**Finding the biaxial strain in the (11-20) plane that gives YAlO3 (P6_3/mmc) a chosen band gap**

Which biaxial strain in the (11-20) plane gives YAlO3 (P6_3/mmc) a band gap of 3.48 eV, within 0.02 eV? This is found by calculation, with PBE in GPAW 26.7.0. The available settings are 0, +1.5, +3 and +4.5 %, and no others.

The first run, at 0 %, gives 3.59 eV. +3 % comes next and gives 3.38 eV. The opening run, made at the end of the range, came out too high, which left only one direction to search.

Drawing a straight line through the last two results puts the target near +1.6 %. At +1.5 %, the nearest available, the value is 3.49 eV. +1.5 % is the answer, with 3.49 eV. In total the search used three runs.